**Identifying a crystal with a specified maximum zone-centre phonon frequency without LO shift among crystals of space group Imm2**

The question is which of 14 crystals of space group Imm2 has a maximum zone-centre phonon frequency without LO shift within 20.00 cm⁻¹ of 241.02 cm⁻¹. PET-OMat-S calculations in UPET are done for one candidate at a time.

From earlier calculations, the volume per atom of each candidate is known. The values are given in the following table.

```
candidate    volume per atom (Å³)
Al2GaIn2P5                  22.89
ZrHfWN3                     11.35
GeSb2Te2Se2                 30.55
Al3AsP2                     21.71
Lu3CoPt2Bi3                 23.62
TiNbMoN3                    10.27
CaZrSi2Pb2                  25.74
HfWN2                       11.10
Cd2HgSeS2                   27.63
GaIn2As2P                   26.49
V4Ge5Sn                     17.80
Be4CdSe4S                   18.86
MgCd2Se2S                   27.49
MnCoRu2                     12.85
```

For crystals of space group Imm2, earlier results indicate that the maximum zone-centre phonon frequency without LO shift is mostly lower when the volume per atom is larger. This rule guided the next choice. The first candidate is TiNbMoN3, with a maximum zone-centre phonon frequency without LO shift of 601.84 cm⁻¹. The value exceeds the target. Next is Cd2HgSeS2, whose volume per atom is larger, at 27.63 Å³. The result is 262.06 cm⁻¹. Since the value is too high, the next candidate should have a larger volume per atom. GeSb2Te2Se2 (30.55 Å³) is chosen and gives 196.48 cm⁻¹. Based on the results and the rule used to guide the search, the crystal sought should have a volume per atom between 27.63 Å³ and 30.55 Å³. None of the remaining candidates falls within these limits, so the search was stopped. The nearest value came from Cd2HgSeS2 (262.06 cm⁻¹).